The problem is to find the pressure at which the band gap of K2Te (antifluorite) reaches 2.601 eV, within 0.020 eV. Calculations with PBEsol in GPAW are used to answer it. Only the settings 0, 1.5, 3 and 4.5 GPa may be used for runs. Intermediate values are not accessible.

We begin at 0 GPa, which yields 2.189 eV.

The first run was placed at one end of the range of settings, and its result came out too low. Only settings on one side are left to try, so the search moves to 1.5 GPa, which gives 2.373 eV.

A straight line through the last two runs reaches the target at about 3.4 GPa. The nearest available setting is 3 GPa, which gives 2.504 eV.

Drawing a straight line through the two most recent points, we expect the target at roughly 4.1 GPa. The closest setting we can use is 4.5 GPa. It gives 2.603 eV.

The result is within the tolerance, so the target of 2.601 eV is met and no further runs are needed.

We now collect the runs described above in a single table, keeping the order in which they were made.

```
pressure (GPa),band gap (eV)
0,2.189
1.5,2.373
3,2.504
4.5,2.603
```